Which pressure puts the mean nearest-neighbour distance of LaYAl2O6 (P4/mmm) at 2.0109 Å, allowing 0.0009 Å either way? Runs with r2SCAN in GPAW 26.7.0 provide the answer. Runs were possible at a fixed set of values, namely 0, 1.5, 3 and 4.5 GPa.

The first run, at 0 GPa, gives 2.0134 Å.

The value stands too high at this point. Because pressure usually brings the atoms closer together, the right move is clear. The search goes to 1.5 GPa. There it finds 2.0089 Å.

No setting hits the target. The results for 0 GPa and 1.5 GPa, two neighbouring settings, bracket 2.0109 Å. Both miss by more than the tolerance. The nearest is 1.5 GPa, which gives 2.0089 Å. Drawing a straight line between the two results puts the target at roughly 0.8 GPa.